# Tuning the uniaxial stress of MoN (NiAs type) by strain along [0001] under uniaxial stress

For MoN (NiAs type), we look for the strain along [0001] under uniaxial stress that brings the uniaxial stress to 7.0 GPa, allowing a tolerance of 2.0 GPa. Each run is a calculation with PBE in VASP 6.6.1. We should keep in mind that runs can only be made at the following settings: -2.4, -1.2, +1.2 and +2.4 %.

The first calculation is done at -1.2 %. It gives -7.8 GPa.

The value so far is too low. Since more stretching needs more tensile stress, the next setting should lie on the side this indicates, and so we take +1.2 %, which gives 7.2 GPa.

With this the target of 7.0 GPa is reached within the tolerance, and the search ends after two runs.